## Locating the biaxial strain in the (001) plane at which WMoO6 (P2_1/m) reaches a target minimum direct gap

The question here is at which biaxial strain in the (001) plane the minimum direct gap of WMoO6 (P2_1/m) reaches 4.797 eV, within 0.030 eV. We answer it with PBE0@PBE calculations in GPAW. The crystal structures had been relaxed with rev-vdW-DF2 before these calculations. Only the settings 0, +1, +2 and +3 % can be computed, and the search is restricted to these values.

Our starting point is 0 %, which gives 4.162 eV. Since the first run, at the very edge of the range, fell short of the target, the search could only move one way. The run at +2 % followed and returned 4.603 eV. The last two points, joined by a straight line, suggest about +2.9 %. We take the nearest available setting, +3 %, which gives 4.806 eV. The result lies within the tolerance, which completes the search after three runs.